Setting the effective electron mass of Si3GeO8 (P3) by means of the strain along [0001] under uniaxial stress

Calculations with GPAW at the LDA level were used to find the strain along [0001] under uniaxial stress for which the effective electron mass of Si3GeO8 (P3) lies within 0.01 mₑ of 1.30 mₑ. The structures used here had previously been relaxed with PBEsol. I could run the calculations only at the following settings: -1.6, -0.8, 0, +0.8 and +1.6 %.

At -0.8 %, the first calculation yielded 1.38 mₑ. The result lay above the target, and with only one run the direction was unclear. A run at 0 % gave 1.34 mₑ.

According to a linear estimate, the target lies at about +0.80 %. The run at +0.8 %, as close to this as the settings allow, gave 1.30 mₑ. This is within the tolerance, so the search ended there after three runs.

The runs described above are listed below in the order in which I carried them out.

| strain (%) | electron mass (mₑ) |
|---|---|
| -0.8 | 1.38 |
| 0 | 1.34 |
| 0.8 | 1.30 |